## Candidate selection for a required mean nearest-neighbour distance among crystals of four elements

We require a crystal, from 11 crystals of four elements, whose mean nearest-neighbour distance is 2.35 Å (tolerance 0.05 Å). Each candidate is calculated in turn with VASP 6.6.1 at the PBE level. The following table gives the known mean atomic mass for every candidate.

| candidate | structure | mean atomic mass (u) |
|---|---|---|
| Mg2SiCO6 | R32 | 18.47 |
| CdCu2GeO4 | P-3m1 | 47.02 |
| LiAgI2O6 | P3 | 46.46 |
| Ca4SeCI2 | C2/m | 63.14 |
| MgTi2ZnO6 | R3 | 28.14 |
| Hf2AlW2C3 | P-3m1 | 98.46 |
| InBSbAs | R3m | 80.58 |
| Al3GaIn2N6 | Cm | 38.70 |
| ZnCdHg8S10 | C222 | 105.16 |
| AlB4PN4 | R3m | 15.72 |
| Mn2ZnIn8Cu | P422 | 96.45 |

Past results for crystals of four elements suggest that a higher mean atomic mass mostly means a larger mean nearest-neighbour distance, and this is used to guide the search. The first calculation, for CdCu2GeO4, yields 1.91 Å. The value falls short of the target. We therefore moved to InBSbAs, whose mean atomic mass is higher at 80.58 u, and obtained 2.32 Å. That identifies the crystal sought. The search is complete after two runs.